Among 10 films with (001) faces, a crystal is sought whose ionisation energy is 5.63 eV, within 0.06 eV. Each candidate is calculated in turn with r2SCAN, using GPAW. Earlier calculations give the band gap of each candidate, listed below.

```
candidate     crystal structure                     film  band gap (eV)
BaSrTe2(001)                  –  13 Å, Ba at the surface           1.99
CsRb2I3(001)                  –  12 Å, Rb at the surface           4.33
CdO(001)              rock salt                    9.4 Å           0.24
MgH2(001)                rutile                   13.5 Å           3.98
AlAs(001)                  Pa-3                   13.9 Å           1.51
RuSe2(001)                 Pa-3                    6.0 Å           0.79
CsI3(001)                  Pnma                   10.5 Å           2.16
PbSe(001)             rock salt                   12.4 Å           1.34
GeO2(001)              P4_12_12                    9.0 Å           2.79
PbTe(001)             rock salt                   12.9 Å           1.37
```

For films with (001) faces, previous results indicate that the ionisation energy is mostly higher where the band gap is larger. Candidates are chosen accordingly.

1. The first candidate is RuSe2(001), whose ionisation energy comes out as 5.04 eV.
2. As the value is below the target, AlAs(001) is tried next, having a larger band gap (1.51 eV). It yields 5.60 eV.

This lies within the tolerance of the target, and the crystal is the one looked for. The search ends after two runs.